We next determine the strain along [0001] under uniaxial stress that gives SiC (P6_3mc) a density of 3.251 g/cm³, within 0.006 g/cm³, through a series of Tersoff calculations in LAMMPS 22 Jul 2025. Runs are available at -1.5, 0, +1.5 and +3 % and at no other settings.

Beginning at 0 %, we find 3.215 g/cm³. The value so far is too low. Since stretching a crystal usually lowers its density, the next run moved to -1.5 %, which gave 3.253 g/cm³. That result lies within the tolerance, and no further runs were needed. The search took two runs in total.